Among 9 films that contain sulfur, one with an electron affinity of 1.220 eV, within 0.100 eV, is sought. Candidates are calculated one at a time with HSE06 in Quantum ESPRESSO. These calculations use structures previously relaxed with r2SCAN.

For each candidate, the band gap is known from earlier calculations:

<table>
<tr><th>candidate</th><th>crystal structure</th><th>film</th><th>band gap (eV)</th></tr>
<tr><td>HgS(10-10)</td><td>wurtzite</td><td>14.4 Å</td><td>0.95</td></tr>
<tr><td>Zr2HfS6(10-10)</td><td>P-3m1</td><td>8.1 Å</td><td>2.03</td></tr>
<tr><td>ZrS2(100)</td><td>Pca2_1</td><td>9.6 Å</td><td>2.02</td></tr>
<tr><td>NaHS(001)</td><td>P2_1/m</td><td>11.6 Å</td><td>4.31</td></tr>
<tr><td>LaCuSO(100)</td><td>P4/nmm</td><td>7.9 Å</td><td>2.76</td></tr>
<tr><td>MgNb2S4(001)</td><td>Pnnm</td><td>8.4 Å</td><td>0.56</td></tr>
<tr><td>CaSO4(001)</td><td>Cmcm</td><td>7.0 Å</td><td>7.13</td></tr>
<tr><td>Ba2S3(110)</td><td>I4_1md</td><td>8.3 Å</td><td>3.17</td></tr>
<tr><td>SrS(001)</td><td>rock salt</td><td>14.9 Å</td><td>3.50</td></tr>
</table>

Earlier results for films that contain sulfur show that those with a larger band gap mostly have lower values of electron affinity. This guides the choice.

First comes Zr2HfS6(10-10), which gives 5.080 eV. This is above the target. A candidate with a larger band gap should help, and CaSO4(001) has one, at 7.13 eV. Its result is 1.228 eV. This crystal is the one looked for, found after two runs.